## Target mean nearest-neighbour distance for TiO2 (I4_1/amd) and the biaxial strain in the (100) plane that yields it

Question: at which biaxial strain in the (100) plane does the mean nearest-neighbour distance of TiO2 (I4_1/amd) reach 1.9335 Å, within 0.0020 Å? Calculations with Buckingham in LAMMPS answer it. Runs are available only at -1.5, 0, +1.5 and +3 %.

The first run is at 0 %. It gives 1.9275 Å. Current value: too low. It is known that stretching a crystal usually moves its atoms apart. That points to +1.5 %, which gives 1.9342 Å. This is within the tolerance. The search ends.